At what biaxial strain in the (0001) plane does the static permittivity of Al2O3 (R-3c) come to 10.15, within 0.10? To find out, we ran PBE calculations in VASP at several settings. Runs are only possible at the following settings: -3, -1.5, 0, +1.5 and +3 %.

At +3 %, the first calculation yields 12.40. The first run used the setting at the very end of the range, and its result came out too high. That leaves only the settings on one side of it, so the next run used 0 %, which gave 10.79. The linear estimate from the last two runs is about -1.2 %. The closest setting we can use is -1.5 %, which yields 10.20. The run at -1.5 % gives 10.20, which meets the target of 10.15. In total, three runs were needed.